Among 13 crystals that contain tellurium, the aim is to find one with a maximum zone-centre phonon frequency without LO shift of 127 cm⁻¹, within 10 cm⁻¹. The maximum zone-centre phonon frequency without LO shift is calculated with rVV10 in the unnamed plane-wave code, one candidate at a time.

Previous calculations have determined the mean nearest-neighbour distance of all candidates. The table gives these results.

\begin{tabular}{lr}
\hline
candidate & mean nearest-neighbour distance (Å) \\
\hline
In2GeTe4 (R3m) & 2.96 \\
Ga4TeSeS2 (P3m1) & 2.48 \\
NbMoTe4 (P-6m2) & 2.80 \\
SnPb3Te2Se2 (Pm) & 3.07 \\
GeBi4Te7 (P-3m1) & 3.12 \\
ZrWTe2S2 (P-6m2) & 2.73 \\
SnPbTeSe (R3m) & 3.13 \\
GeSb2Te4 (R-3m) & 3.05 \\
Ga4TeSe3 (P3m1) & 2.52 \\
Bi5SbTe7Se2 (P3m1) & 3.11 \\
SiTe2 (Ibam) & 2.57 \\
GeSb4Te7 (P-3m1) & 3.07 \\
Mg2Bi2Te5 (P-3m1) & 2.98 \\
\hline
\end{tabular}

Among crystals that contain tellurium, a larger mean nearest-neighbour distance mostly goes with a smaller value of the maximum zone-centre phonon frequency without LO shift, according to earlier results. The search uses this relation.

For the first candidate, Bi5SbTe7Se2, the maximum zone-centre phonon frequency without LO shift is 155 cm⁻¹.

This result is too high. A crystal with a larger mean nearest-neighbour distance is taken next. This is SnPbTeSe, with a mean nearest-neighbour distance of 3.13 Å, and it gives 120 cm⁻¹.

With this result the sought crystal is found. The search is complete.